Which of the 13 crystals of space group R3m has an elastic constant C44 of 5.0 GPa, to within 1.0 GPa? The elastic constant C44 is calculated for one candidate at a time with PBE+D3 in SIESTA 5.4.2. Each candidate's formation energy has already been calculated. The values are summarised in the table below.

\begin{tabular}{lr}
\hline
candidate & formation energy (eV/atom) \\
\hline
GaInSe2 & -0.58 \\
MgHgS2 & -0.95 \\
MgSnN2 & -0.44 \\
Sb2TeSeS & -0.26 \\
MgZnSe2 & -0.95 \\
Al2AsP & -0.56 \\
NaAgBrCl & -1.24 \\
BaCaCl2F2 & -3.44 \\
BiSbTe2Se & -0.24 \\
Al2PN & -0.77 \\
Al5As3P2 & -0.56 \\
MgGeN2 & -0.58 \\
GaInS2 & -0.69 \\
\hline
\end{tabular}

The choice of candidate is guided by earlier results for crystals of space group R3m: in these, the formation energy and elastic constant C44 mostly rise together, so a higher formation energy points to a higher elastic constant C44.

First, Al2PN is calculated, giving 54.8 GPa. Since the value is too high, NaAgBrCl is tried next because of its lower formation energy of -1.24 eV/atom. Its result is 10.2 GPa. The result lies above the target. We therefore move to a lower formation energy and try BaCaCl2F2 (-3.44 eV/atom), which gives 5.1 GPa. As this falls within the tolerance, the search ends with this crystal after three runs.